Finding the share of Br replaced by Cl that gives SrHBr (P4/nmm) a target lattice parameter a

We want the lattice parameter a of SrHBr (P4/nmm) to come to 4.210 Å, give or take 0.006 Å, and we look for the share of Br replaced by Cl that does this. Each run is a PBE calculation in VASP 6.6.1. We can only run the calculation at the following settings: 0, 25, 50, 75 and 100 %.

We begin with 0 %, which gives 4.238 Å. The first run used a setting at one end of the range, and its value came out too high. That leaves only settings on one side, so the next run uses 25 %, which gives 4.206 Å. Since this lies within the tolerance, we stop here. An interpolation between the runs puts exactly 4.210 Å at roughly 21.9 %.